At which pressure does the volume per atom of Mg2Sn (antifluorite) come to 24.8 Å³, within 0.2 Å³? Calculations with r2SCAN in GPAW 26.7.0 answer this. Runs are available only at the following settings: 0, 2, 4, 6 and 8 GPa.

The search starts at 0 GPa, which gives 25.7 Å³. Going to 2 GPa is the natural next step, because the value is too high and pressure lowers the volume per atom. The run at 2 GPa gives 24.7 Å³.

This result is close enough to the target of 24.8 Å³, and the search stops after two runs. By interpolation between the runs, 24.8 Å³ exactly corresponds to about 1.80 GPa.